At which biaxial strain in the (10-10) plane does Al2SbP (R3m) reach a band gap of 0.288 eV, within 0.004 eV? This is answered with LDA (VWN) calculations in FLEUR MaX-R8.1. Structure relaxation had been done separately with PBEsol. Only the settings -1.5, -1, -0.5 and 0 % are available for calculation.

The first run, at 0 %, gives 0.312 eV. At the starting setting, which lies at one end of the range, the value came out too high. All remaining candidates lie on one side of this setting. Of these, -1 % was run next. Its result is 0.262 eV. The last two runs, joined by a straight line, point to about -0.48 %. The closest available setting, -0.5 %, gives 0.290 eV. The deviation from 0.288 eV is within the tolerance. In total, the search took three runs.